This search asks which of 15 crystals that contain chlorine reaches a Fermi velocity of 3.65 ×10⁵ m/s, within 0.20 ×10⁵ m/s. We use PBE in GPAW and calculate one candidate at a time. The structures themselves come from an earlier relaxation with PBEsol, not from the method used for the properties. The mean atomic mass is already known for every candidate and is listed in the table below.

| candidate | mean atomic mass (u) |
|---|---|
| Hg2PCl (R3m) | 117 |
| Cu2NCl (C2) | 44 |
| KTiPCl (R3m) | 38 |
| TiHClO (Pmm2) | 25 |
| Cu2AsCl (P3m1) | 59 |
| Ni2NCl (P3m1) | 42 |
| Bi2SbCl (R-3m) | 144 |
| BaZrPCl (R3m) | 74 |
| ZnCdAsCl (P-6m2) | 72 |
| Ti2NCl (P-3m1) | 36 |
| Fe2NCl (P3m1) | 40 |
| NiAgPCl (R3m) | 58 |
| Ga2PCl (R-3m) | 51 |
| Mn2PCl (P3m1) | 44 |
| Ni2NCl (P-4m2) | 42 |

A useful guide here comes from earlier results for crystals that contain chlorine. In these, a higher mean atomic mass is mostly found together with a higher Fermi velocity, and we chose candidates accordingly. First we calculate Cu2AsCl, which gives 4.79 ×10⁵ m/s. We need to bring the value down, so the next crystal should have a lower mean atomic mass. We pick KTiPCl (38 u) and get 1.00 ×10⁵ m/s. A linear estimate from the last two results points to a mean atomic mass of roughly 53 u. Among the crystals not yet calculated, Ga2PCl is nearest at 51 u, and we obtain 6.76 ×10⁵ m/s. Since we are above the target, we look for a lower mean atomic mass. For Fe2NCl it is 40 u, and the result is 2.30 ×10⁵ m/s. That lies below the target, so we move to Cu2NCl, which has a higher mean atomic mass of 44 u. The calculation gives 3.63 ×10⁵ m/s. This is the crystal we were looking for, so the search ends here after five runs.